## Locating a required transverse speed of sound among crystals that contain boron

With MACE-MPA-0 in MACE, 15 crystals that contain boron are calculated one at a time until a transverse speed of sound within 0.100 km/s of 2.847 km/s is found. For each candidate the mean atomic mass is known in advance. The table gives these values.

```
candidate	mean atomic mass (u)
Mn2SiB (Pmn2_1)	37
GaBP2 (P-4m2)	36
MoB4 (Immm)	28
AlB5O (C2/m)	14
ZrHfSiB (P4/mmm)	77
FeCoNi2B4 (Pm)	34
FePd3B4 (Cm)	52
GeB4 (R-3m)	23
SnPbB2O6 (R-3)	44
CeB6 (Pm-3m)	29
InBP2 (P3m1)	47
BP (zinc blende)	21
AlInB2O6 (R-3)	26
AlBPN (Pmc2_1)	21
InBSbAs (R3m)	81
```

Earlier results for crystals that contain boron show that those with a higher mean atomic mass mostly have a lower transverse speed of sound. This guides the choice of candidates. AlB5O is calculated first, giving a transverse speed of sound of 5.560 km/s. Too high. Moving to a higher mean atomic mass, the search takes FePd3B4, whose mean atomic mass is 52 u, and obtains 2.401 km/s. Linear estimate from the last two results: a mean atomic mass of about 47 u. The closest candidate left is InBP2, at 47 u, which gives 2.346 km/s. The result for InBP2 moved away from the target, contrary to the working rule, so the mean atomic mass is not all that counts. The search continues. Since the value lies below the target, Mn2SiB is chosen for its lower mean atomic mass of 37 u. Its result is 3.744 km/s. The last two results, taken on a straight line, point to a mean atomic mass of about 43 u. The next candidate is therefore SnPbB2O6 (44 u), giving 2.813 km/s. This is the crystal that was sought, and the search ends.